To find the thickness of a film with (0001) faces at which Ni (hcp) has a mean nearest-neighbour distance of 2.4715 Å (within 0.0005 Å), I ran EAM calculations in LAMMPS. Only 4.1, 8.2, 12.3 and 16.3 Å are available as settings for the runs.

I started at 8.2 Å, which gives 2.4785 Å.

That is too high, and one run does not show which way to go, so the second run is at 4.1 Å. It gives 2.4717 Å.

That meets the target within the tolerance, and the search ends there.